The aim is to find the strain along [001] under uniaxial stress that gives InPS4 (I-4) a band gap of 2.838 eV, within 0.005 eV. This is worked out with a series of calculations using r2SCAN in VASP 6.6.1. For the geometry, an earlier relaxation with PBEsol was used. The choice is limited to the settings that can actually be calculated, namely -3, -1.5, 0, +1.5 and +3 %.

The first run, at 0 %, gives 2.779 eV. It is too low so far, but one run alone cannot tell us which way to move. A second run at +1.5 % gives 2.805 eV. The last two runs, joined by a straight line, reach the target at roughly +3.4 %. So the next run is at +3 %, the nearest setting available, giving 2.835 eV. With this result inside the tolerance, the search is complete after three runs.